Aim: to find which of 12 crystals of space group P3m1 that contain sulfur has a Young's modulus of 35.2 GPa, within 2.0 GPa. The Young's modulus is calculated with r2SCAN in VASP 6.6.1, one candidate at a time.

The candidates and their mean nearest-neighbour distance, as obtained in earlier calculations, are set out below.

| candidate | mean nearest-neighbour distance (Å) |
|---|---|
| Mg4TeS3 | 2.4836 |
| Cd2HgS3 | 2.5531 |
| Cd2TeS | 2.6255 |
| Mg3HgSeS3 | 2.4856 |
| HgPb2TeS2 | 2.7482 |
| MgSnPbS3 | 2.7921 |
| Hg2SeS | 2.5995 |
| MgHg2Te2S | 2.6534 |
| Be3HgSeS3 | 2.1774 |
| Mg2SeS | 2.4797 |
| Mg2HgSeS2 | 2.5007 |
| Hg4SeS3 | 2.5861 |

Earlier work on crystals of space group P3m1 that contain sulfur shows that a larger mean nearest-neighbour distance is mostly found together with a lower Young's modulus, and this is used to direct the search.

Hg4SeS3 is calculated first, giving a Young's modulus of 39.1 GPa.

This is too high, so a crystal with a larger mean nearest-neighbour distance is taken next: Cd2TeS, with 2.6255 Å. It gives 40.6 GPa.

Against the rule of thumb, Cd2TeS lies further from the target than before. The mean nearest-neighbour distance evidently does not decide the matter alone, and the search goes on. Since the value lies above the target, MgHg2Te2S is chosen for its larger mean nearest-neighbour distance of 2.6534 Å. Its result is 35.9 GPa.

This crystal is therefore the one sought, and no further candidates are examined.